At which strain along [100] under uniaxial stress does HfTi2NbO8 (Cmm2) reach a density of 6.19 g/cm³, within 0.01 g/cm³? I worked this out with PBEsol calculations in VASP 6.6.1. Runs are possible at -2, -1, 0, +1 and +2 % and at no setting in between.

At 0 %, the first result was 6.11 g/cm³. With the current value too low, and given that stretching a crystal usually lowers its density, the sensible next step was −1 %. It produced 6.15 g/cm³. A linear estimate from the last two runs gives about −2.0 %. Running at −2 %, the nearest setting available, gave 6.19 g/cm³. Since that falls inside the tolerance, no further runs were needed. In total it took three runs.